Searching crystals of space group C222_1 for a target volume per atom

The target is a volume per atom of 17.3 Å³, within 0.6 Å³, and the candidates are 10 crystals of space group C222_1. Calculations with PBE in GPAW 26.7.0 are run for one candidate after another. The candidates are listed below together with their mean atomic mass, which does not need to be calculated.

```
candidate    mean atomic mass (u)
GeO2                         34.9
Si3GeC2                      30.2
Si3GeSnC5                    33.6
SiCO4                        17.3
SiGeO4                       27.5
Ga2InAs3                     79.8
Ti3Pt3SiGe2                 100.2
GePb3C2                     119.7
In3AsP2                      80.2
AlInBAs2P                    55.6
```

The choice of candidates is guided by earlier results for crystals of space group C222_1: there, a higher mean atomic mass mostly comes with a larger volume per atom.

The first crystal to be calculated is Si3GeC2, and the result is 13.6 Å³. Because the value is too low, the search turns to AlInBAs2P, which has a higher mean atomic mass (55.6 u). The calculation gives 20.9 Å³. From the last two points, a straight line predicts a mean atomic mass of roughly 43.1 u. The nearest remaining crystal is GeO2, with 34.9 u. It yields 17.0 Å³. With this result inside the tolerance, the crystal is identified, and the workflow stops after three runs.